Searching crystals of three elements for a given density

Which of 14 crystals of three elements has a density of 3.7 g/cm³, within 0.2 g/cm³? This is answered by calculating the density of one candidate at a time, with MS-B86bl in VASP 6.6.1. The table below lists the mean atomic mass of each candidate, which was known before the search began.

| candidate | mean atomic mass (u) |
|---|---|
| ZrNi4Cu (F-43m) | 65 |
| B4AsP3 (Cm) | 26 |
| TiSnO4 (I4_1md) | 38 |
| LiAlSe2 (I-42d) | 48 |
| SrHfO3 (I4/mcm) | 63 |
| NiPd3Si8 (Pm-3m) | 50 |
| SnPbSe2 (R3m) | 121 |
| LiNbO3 (R3c) | 30 |
| LiNbS3 (R3c) | 39 |
| SnPbTe2 (R3m) | 145 |
| Ga2AsN (P-4m2) | 57 |
| LaYN2 (P4/mmm) | 64 |
| Y6Al2O (Fm-3m) | 67 |
| Sr3SeS2 (P-3m1) | 68 |

For crystals of three elements, the mean atomic mass and the density have mostly risen together in earlier results. Those with a higher mean atomic mass tend to have a higher density, and this guides the choice.

1. NiPd3Si8 is calculated first, with a result of 5.5 g/cm³.
2. That is above the target. The next candidate therefore has a lower mean atomic mass: B4AsP3, at 26 u, which gives 3.6 g/cm³.

This crystal fits the search, and no further candidates are needed.